This search covers 12 crystals of space group Cmme. We seek a formation energy of −0.727 eV/atom within 0.030 eV/atom. Each candidate is calculated in turn with PBE in GPAW 26.7.0.

We already know the mean atomic mass of all candidates. The table shows it.

```
candidate  mean atomic mass (u)
ScGeSbSe4                  79.3
CoMoSi4                    44.5
WMo3                      117.9
SrAl3Ga                    47.7
Cd3AsP                     88.6
ZrHfTi2N4                  52.7
Mg3AsP                     35.8
Al2CoCu                    44.1
Cd3BiAs                   124.2
InAgO                      79.6
HfMoSi4                    64.5
ScGeSbS4                   52.5
```

The choice follows a trend from earlier results for crystals of space group Cmme: where the mean atomic mass is higher, the formation energy is mostly higher.

The search begins with InAgO, which gives −0.298 eV/atom. Too high, so a crystal with a lower mean atomic mass is tried: ScGeSbS4, at 52.5 u, which gives −0.730 eV/atom. This crystal matches the target of −0.727 eV/atom. No further candidates are needed.